For CsBr (CsCl type), the aim is a mean nearest-neighbour distance of 3.516 Å, within 0.010 Å. The question is what pressure gets there, and PBE+D3(BJ) calculations in Quantum ESPRESSO answer it. Here the choice is restricted: a run can be set up at 0, 1, 2, 3 and 4 GPa, but nowhere else.

The first run, at 2 GPa, gives 3.597 Å. It is well established that pressure usually brings the atoms closer together. Given that the current value is too high, 3 GPa is the natural next choice, and it yields 3.552 Å.

A linear estimate puts the target at about 3.8 GPa. With 4 GPa as the closest available setting, the calculation returns 3.513 Å. That meets the target within the tolerance, so no further runs are needed.